### Adjusting the biaxial strain in the (010) plane to reach a set mean nearest-neighbour distance in W3MoSi7Ge (Pm)

At which biaxial strain in the (010) plane does the mean nearest-neighbour distance of W3MoSi7Ge (Pm) come to 2.5714 Å, within 0.0030 Å? This was determined from PBEsol calculations performed in GPAW. Runs are available at -3, -2, -1 and 0 % and at no other settings.

We began at 0 %, which yielded 2.5913 Å.
It is known that stretching a crystal usually moves its atoms apart. With the current value too high, the search moved to -1 %, where the result was 2.5695 Å.
With this value inside the tolerance, the search was concluded.
Interpolating between the runs, exactly 2.5714 Å would be reached at about -0.91 %.